The task is to find the share of Se replaced by Te at which the mean nearest-neighbour distance of Zn2CdSe3 (P3m1) reaches 2.59 Å, within 0.01 Å, using PBE calculations in VASP. The available settings were limited to 0, 33.3, 66.7 and 100 %.

A first run is made at 66.7 % and gives 2.62 Å. The result lies above the target. To find out which way to move, the next run is made at 0 %, which gives 2.51 Å. From a linear estimate through the last two runs, the target lies near 49 %, so the next run is at 33.3 %, the closest setting available. It gives 2.57 Å. None of the settings meets the tolerance. The results for 33.3 % and 66.7 %, which are neighbours, lie on either side of 2.59 Å. Closest is 33.3 % with 2.57 Å, and linear interpolation between the two places the target near 47 %.